## CoNiO2 (R-3m): adjusting the biaxial strain in the (0001) plane to reach a set volume per atom

For CoNiO2 (R-3m), we look for the biaxial strain in the (0001) plane at which the volume per atom comes to 9.789 Å³, allowing a deviation of 0.020 Å³. Each run uses PBEsol in the unnamed plane-wave code. Calculations are available only at the following settings: 0, +1.2, +2.4 and +3.6 %.

A first calculation at +2.4 % returns 9.622 Å³. Physics tells us that stretching a crystal usually gives it more volume. With the current value too low, the search moves to +3.6 %, which gives 9.783 Å³. The search ends at +3.6 % with 9.783 Å³, after two runs.